We ask at which volume per atom the pressure of Cd (bcc) reaches 0.5 GPa, within 0.1 GPa, and answer this with calculations using BLYP in VASP. We restrict the runs to 25.086, 26.226, 27.367, 28.507, 29.647, 30.787 and 31.928 Å³, and no intermediate settings are computed.

The search starts at 26.226 Å³, where the result is 1.2 GPa. The search now has a value that is too high. Because a smaller volume means a higher pressure, it turns to 28.507 Å³, and this run produces 0.1 GPa.

Drawing a straight line through the two latest results puts the target near 27.7 Å³. At 27.367 Å³, the closest setting on offer, the result is 0.5 GPa. This meets the target of 0.5 GPa within the tolerance, so no further runs are needed.